At which biaxial strain in the (11-20) plane does the density of Hf3Ru3As2P (P-6) reach 12.4 g/cm³, within 0.1 g/cm³? Calculations with PET-MAD-S 1.6 in UPET 0.3.1 answer this. Only the settings -3, -1.5, 0, +1.5 and +3 % are available for runs.

First, a run at 0 %. It gives 12.0 g/cm³. The current result is too low. Because stretching a crystal usually lowers its density, the search turned to −3 %, which gave 12.4 g/cm³. This is close enough to the target of 12.4 g/cm³. The search stops here.